Goal: the pressure where CsCaF3 (cubic perovskite)'s band gap comes to 7.3 eV, within 0.1 eV. Calculations are done with PBEsol in GPAW. We can run the calculation at 0, 2, 4 and 6 GPa only.

First run: 0 GPa. Result: 7.1 eV. Run one used an end setting and came out too low. That leaves settings on one side only. Next is 4 GPa, which gives 7.5 eV. From the last two runs, a straight line puts the target at about 2.0 GPa. The nearest setting is 2 GPa. There we get 7.3 eV. This meets the target 7.3 eV. No further runs are needed.

Here are all the runs, in the order in which they were made.

```
pressure (GPa)  band gap (eV)
0                         7.1
4                         7.5
2                         7.3
```